Setting the mean nearest-neighbour distance of ZrTiNbN3 (Imm2) by varying the biaxial strain in the (001) plane

The aim is the biaxial strain in the (001) plane at which ZrTiNbN3 (Imm2) has a mean nearest-neighbour distance of 2.1337 Å, to within 0.0030 Å. Calculations use PBEsol in VASP 6.6.1. The choice is limited to -2.4, -1.6, -0.8 and 0 %, since calculations are possible at these settings and at no others.

The first run, at −1.6 %, gives 2.1404 Å. It is known that stretching a crystal usually moves its atoms apart. Because the current value is too high, the next run used −2.4 % and obtained 2.1265 Å. No available setting meets the tolerance. The target of 2.1337 Å falls between the results of the adjacent settings −2.4 % and −1.6 %, with −1.6 % the closer at 2.1404 Å. By linear interpolation the target would be reached at about −1.99 %.